### Search for a specific minimum direct gap among crystals of space group C2

The aim was to find, among 13 crystals of space group C2, a crystal whose minimum direct gap is 1.6 eV to within 0.1 eV. Each candidate was calculated separately using PBE in VASP 6.6.1.

Listed here is the mean nearest-neighbour distance of each candidate, as obtained in earlier calculations.

| candidate | mean nearest-neighbour distance (Å) |
|---|---|
| HfSnTe2Se2 | 2.619 |
| K6TaNbS16 | 2.411 |
| Si2SnSe6 | 2.341 |
| HfSi2O6 | 1.666 |
| ZnHg2Se3 | 2.518 |
| YSc2Al2GaN6 | 2.099 |
| Al3BiAs2O12 | 1.748 |
| HfCdSi2O7 | 1.733 |
| Al3SbAs2O12 | 1.738 |
| Na6TaNbO16 | 1.775 |
| Al2In2SbAs2P | 2.505 |
| ZnAl2P2I2 | 2.435 |
| Si2SnS6 | 2.179 |

Among crystals of space group C2, a larger mean nearest-neighbour distance has generally gone together with a smaller minimum direct gap in earlier results. The selection here is guided accordingly. For the first candidate, Al3SbAs2O12, the minimum direct gap comes out as 3.2 eV. Since the result is above the target, I chose a crystal with a larger mean nearest-neighbour distance, namely Si2SnS6 (2.179 Å), which gave 1.6 eV. With this result, the crystal sought has been found, after two runs.